### Finding the pressure that gives PtS (P4_2/mmc) a chosen Young's modulus

Suppose we want the Young's modulus of PtS (P4_2/mmc) to be 90.3 GPa, within 1.0 GPa. At which pressure does this happen? We find out through calculations with PBEsol, run in VASP. Only 0, 2.5, 5, 7.5 and 10 GPa are available as settings for the runs, and any answer must be chosen from among them.

Our first calculation, at 7.5 GPa, yields 80.4 GPa. That lies below the target, and one run alone cannot tell us the direction. A second run at 2.5 GPa gives 90.3 GPa. The run at 2.5 GPa gives 90.3 GPa, which meets the target, and the search ends here after two runs.